MnZnTeO (P3m1) with the biaxial strain in the (0001) plane varied to match a required strain normal to the plane

We wanted to find the biaxial strain in the (0001) plane at which the strain normal to the plane of MnZnTeO (P3m1) came to 1.0 %, within 0.2 %, and answered this with PBE calculations in VASP. Runs could be carried out only at -2, -1, +1 and +2 %, so the search was restricted to these settings.

The first run, at +2 %, gave −1.6 %. At this stage the value was too low. It is known that a crystal that is stretched in a plane usually gets thinner across it. The search therefore continued with +1 %, and the result was −0.9 %. A straight line through the last two runs reached the target at about −1.7 %. The nearest available setting was −2 %, which gave 1.8 %. The linear estimate from the last two runs was about −1.1 %. The closest setting available was −1 %, and it gave 0.9 %. The result was close enough to 1.0 %, within the tolerance, and the search stopped here.